Calculations with PET-OMat-S in UPET are used to find the share of Ge replaced by Si at which the lattice parameter a of TiCoGe (P31m) comes to 6.1277 Å, within 0.0040 Å. The runs are limited to 0, 33.3, 66.7 and 100 %, and no other settings can be calculated.

A first run was made at 100 %, giving 6.0670 Å. The first run was made at an end of the available range, and the value obtained was too low. Only settings on one side therefore remain, and 66.7 % is used next. A value of 6.1303 Å is obtained. This agrees with the target of 6.1277 Å within the tolerance. The search is therefore completed, after two runs. From interpolation between the runs, exactly 6.1277 Å is estimated to occur at about 68.1 %.